Calculations with PET-OMat-S+D3(BJ), performed with UPET, are used to establish at which biaxial strain in the (0001) plane the mean nearest-neighbour distance of Sn2SeS3 (P3m1) comes to 2.637 Å within 0.002 Å. The settings open to calculation are restricted to -2, -1, 0, +1 and +2 %.

At 0 %, the first run yields 2.619 Å. Because the current result is too low and stretching a crystal usually moves its atoms apart, the search proceeds to +1 %. The value found there is 2.628 Å. A straight line through the last two runs reaches the target at about +2.0 %. The nearest available setting is +2 %, which gives 2.638 Å. Since this falls within the tolerance, the search is complete, three runs having been made.